## A crystal with a target minimum direct gap among crystals of space group Cmm2

I wanted to find, among 11 crystals of space group Cmm2, one with a minimum direct gap of 0.66 eV give or take 0.06 eV. Each candidate was calculated in turn with PBEsol in Quantum ESPRESSO 7.5. From earlier calculations I already had the volume per atom of each candidate:

```
candidate	volume per atom (Å³)
Ba2Ti3PbO9	12.67
Zr2SiGeO8	10.59
Ba2CaTi3O9	12.41
ZrSi2GeO8	9.43
Zr2TiSiO8	10.82
Hf2TiSiO8	10.72
Zn3CdTe2S2	24.74
Sc3In5N8	14.91
HfSi2GeO8	9.38
Ba2SrTi3O9	12.42
Si2GeSnO8	9.26
```

Among crystals of space group Cmm2, a larger volume per atom has mostly gone with a smaller minimum direct gap in earlier results. I relied on that when picking candidates.

1. I began with Si2GeSnO8. Its minimum direct gap comes out at 2.43 eV.
2. With the value too high, the next candidate is Zn3CdTe2S2, with a larger volume per atom (24.74 Å³). It yields 0.65 eV.

So this crystal is the answer, after two runs.